Finding the biaxial strain in the (111) plane that gives Ba4Bi3 (I-43d) the wanted strain normal to the plane

Using VASP with r2SCAN, I searched for the biaxial strain in the (111) plane at which the strain normal to the plane of Ba4Bi3 (I-43d) comes to -0.7 %, within 0.1 %. For this check, the available settings are -1.5, -0.75, +0.75 and +1.5 %, so the answer has to come from one of those.

Run 1 at -0.75 % comes out at 0.7 %.

The value so far is too high. Since a crystal that is stretched in a plane usually gets thinner across it, the next run goes to +0.75 %, which gives -0.7 %. That meets the target of -0.7 % within the tolerance. The search is finished.